Choice of biaxial strain in the (001) plane for a target mean nearest-neighbour distance in Ba2ZrTe4 (I4/mmm)

The biaxial strain in the (001) plane at which the mean nearest-neighbour distance of Ba2ZrTe4 (I4/mmm) equals 3.0037 Å, to within 0.0006 Å, is found by calculations in UPET 0.3.1 with PET-OMat-S. The set of settings for which results can be obtained is limited to -2.4, -1.6, -0.8 and 0 %.

At 0 %, the first run yields 3.0156 Å.

With the value too high, the next setting is chosen on the side indicated by physics: stretching a crystal usually moves its atoms apart. This gives -0.8 %, with the result 3.0119 Å.

Fitting a straight line to the last two runs gives roughly -2.57 %. The closest setting is -2.4 %, where the value is 3.0039 Å.

The deviation from the target 3.0037 Å is within the tolerance. The search ends here.